This search looks among 9 single layers for one with an ionisation energy of 5.7 eV, within 0.1 eV. Candidates are calculated one by one with HSE06 in VASP 6.6.1. Before these calculations, the structures had been relaxed with PBEsol. The table below shows the band gap for each candidate. The values come from earlier calculations.

```
candidate   band gap (eV)
WMo3S8               2.31
BiSBr                2.44
KF                   6.62
Ge3SnC4              2.85
CsF                  5.65
RbF                  6.19
CaH2O2               5.06
ZrPtSe4              0.68
Bi6Te6Se2S           1.46
```

For single layers, earlier results link the band gap and the ionisation energy. A larger band gap mostly means a higher ionisation energy. The choice of candidates follows this rule.

First, KF is calculated. The result is 7.5 eV. Since the value is too high, we move to a smaller band gap. The candidate is Bi6Te6Se2S (1.46 eV), which gives 5.9 eV. Joining the last two results by a straight line points to a band gap near 0.81 eV. ZrPtSe4 is nearest among those left, with 0.68 eV, and gives 5.4 eV. The search ends without a match. From the results so far and the search rule, the wanted crystal should have a band gap between 0.68 eV and 1.46 eV. No untried candidate lies in that range. The closest result was that of Bi6Te6Se2S, at 5.9 eV.